# Searching crystals of space group P31m for a target band gap

We screened 11 crystals of space group P31m for a band gap of 2.30 eV, within 0.10 eV, by calculating one candidate at a time with G0W0@PBE in VASP 6.6.1. The calculations were carried out on structures relaxed with PBE. The mean atomic mass, already known for every candidate, is listed in the following table.

```
candidate	mean atomic mass (u)
Si5Ge	35.51
Al2In3BN6	41.11
Si5Sn	43.19
ScAl2In3N6	43.95
Si5GeC6	23.76
Al3GaIn2N6	38.70
Si2GePb3C6	68.54
Al5GaN6	24.06
MgZn5O6	37.27
Al5InN6	27.81
AlGa2In3N6	49.58
```

Previous results on crystals of space group P31m showed the mean atomic mass and the band gap mostly moving in opposite directions, those with a higher mean atomic mass having a smaller band gap. This guided the search.

For AlGa2In3N6, calculated first, the band gap came out as 0.93 eV.

This result was too low, so a crystal with a lower mean atomic mass was taken next: Al3GaIn2N6, with 38.70 u, gave 2.31 eV.

This value fell within the tolerance, so the crystal was accepted and the search was concluded.